The question was which of 17 films that contain hafnium had a work function of 3.16 eV, within 0.08 eV. We calculated the work function one candidate at a time, with PBE in CP2K. Earlier work had computed the mean nearest-neighbour distance for all candidates. The values follow.

| candidate | crystal structure | film | mean nearest-neighbour distance (Å) |
|---|---|---|---|
| Hf2Si3Ge(100) | C2 | 8.8 Å | 2.6100 |
| HfV3(010) | Cmmm | 9.2 Å | 2.5851 |
| Zr2Hf3Ge10(001) | – | 9 Å, Zr at the surface | 2.6778 |
| HfTiSi3Ge(100) | – | 9 Å, Ge at the surface | 2.5778 |
| HfN(110) | rock salt | 9.6 Å | 2.1973 |
| Zr2HfCN2(001) | Immm | 9.8 Å | 2.2258 |
| HfTiN2(110) | P4/mmm | 8.7 Å | 2.1020 |
| HfTaO4(11-20) | R-3m | 7.1 Å | 2.0051 |
| Hf2NiRu(110) | Heusler | 11.4 Å | 2.7026 |
| HfTiCN(110) | P4/mmm | 4.5 Å | 2.1356 |
| Zr3Hf2Si10(001) | – | 9 Å, Hf at the surface | 2.5406 |
| HfNi2Si2(100) | I4/mmm | 3.7 Å | 2.3350 |
| ZrHfS2O2(001) | – | 7 Å, S at the surface | 2.1717 |
| HfTiSi2(010) | P2_1/m | 5.5 Å | 2.4989 |
| Zr2Hf3W5C5(11-20) | – | 8 Å, Zr at the surface | 2.1120 |
| HfGe2(001) | Cmcm | 5.6 Å | 2.6867 |
| HfTi2N3(001) | Immm | 18.3 Å | 2.1285 |

We relied on a trend seen in films that contain hafnium. Where the mean nearest-neighbour distance was larger, the work function was mostly larger too. The next candidate was picked on that basis.

1. First came HfTiSi3Ge(100). Its work function was 4.09 eV.
2. This was too high. We picked HfN(110), with a smaller mean nearest-neighbour distance of 2.1973 Å. The result was 3.50 eV.
3. Above the target. A crystal with a smaller mean nearest-neighbour distance was needed. We took HfTiN2(110) (2.1020 Å), which gave 2.38 eV.
4. From the last two results, a straight line pointed to a mean nearest-neighbour distance near 2.1684 Å. We took ZrHfS2O2(001), whose mean nearest-neighbour distance was 2.1717 Å. It gave 4.33 eV.
5. Fitting a straight line to the last two results gave a mean nearest-neighbour distance of about 2.1299 Å. The next run was on HfTi2N3(001), with 2.1285 Å. The value was 3.19 eV.

The crystal matched the target. We stopped here.